We look for the biaxial strain in the (001) plane that brings the mean nearest-neighbour distance of SiGe (Pmma) to 2.393 Å, within 0.001 Å, using LAK calculations in VASP. Runs are possible only at the following settings: -1.5, -1, -0.5 and 0 %.

Starting at 0 %, the result is 2.410 Å. The result so far is too high. As stretching a crystal usually moves its atoms apart, the search moves to -0.5 %, which yields 2.404 Å. Drawing a straight line through the last two results puts the target near -1.42 %. The run at -1.5 %, the nearest setting, gives 2.393 Å. This lies within the tolerance of the target, so no further run is needed. Total: three runs.

In order, the runs were as follows.

```
strain (%)  mean nearest-neighbour distance (Å)
0                                         2.410
-0.5                                      2.404
-1.5                                      2.393
```